Our goal is a crystal with an electronic permittivity of 2.057, within 0.200, chosen from 8 crystals that contain silicon. The calculations use PBEsol in VASP 6.6.1, and we run them for one candidate at a time.

For each candidate, the minimum direct gap is already known from earlier calculations. The table that follows lists them.

| candidate | structure | minimum direct gap (eV) |
|---|---|---|
| ZrSi5N8 | F-43m | 3.42 |
| KAlSiO4 | P6_3 | 4.61 |
| Rb2SiF6 | Fm-3m | 7.27 |
| ZrSiN2O | Cc | 3.36 |
| Si3SnO8 | C2 | 3.52 |
| HfSi2SnO8 | Pmmm | 1.89 |
| HfSi4C5 | I-4 | 1.90 |
| SiGeO4 | Pmmm | 2.94 |

Among crystals that contain silicon, a larger minimum direct gap mostly goes together with a lower electronic permittivity, as earlier results show. This gives us a useful hint for choosing the next candidate.

We start with ZrSi5N8, whose electronic permittivity comes out as 6.422. Since the value exceeds the target, the next candidate should have a larger minimum direct gap. The calculation for Rb2SiF6, whose minimum direct gap is 7.27 eV, gives 1.956. This falls within the tolerance, so the search is complete after two runs, and this crystal is our answer.